I search 11 crystals that contain chlorine for a basal-plane thermal expansion coefficient at 300 K of 35 ×10⁻⁶/K, allowing 1 ×10⁻⁶/K. One candidate at a time, I compute the basal-plane thermal expansion coefficient at 300 K with PBEsol in VASP. For each candidate I already know the shear modulus from earlier calculations:

| candidate | shear modulus (GPa) |
|---|---|
| BeCl2 (P3_121) | 14.34 |
| BaClF (P4/nmm) | 20.72 |
| Ca2NCl (R-3m) | 41.91 |
| K2NiCl4 (P4/mmm) | 8.97 |
| Ba2NCl (R-3m) | 20.29 |
| Sr2NCl (R-3m) | 32.12 |
| SrClF (P4/nmm) | 26.78 |
| BaICl (P4/nmm) | 13.26 |
| PbClF (P4/nmm) | 21.28 |
| K2PtCl4 (P4/mmm) | 8.24 |
| K2PdCl4 (P4/mmm) | 8.27 |

In earlier results for crystals that contain chlorine, the basal-plane thermal expansion coefficient at 300 K is mostly smaller when the shear modulus is higher. This tells me which candidate to try. For BeCl2, my first candidate, I obtain 31 ×10⁻⁶/K. The result is below the target. Next I try K2PdCl4, whose shear modulus is lower (8.27 GPa), and obtain 35 ×10⁻⁶/K. This crystal meets the requirement, and the search ends.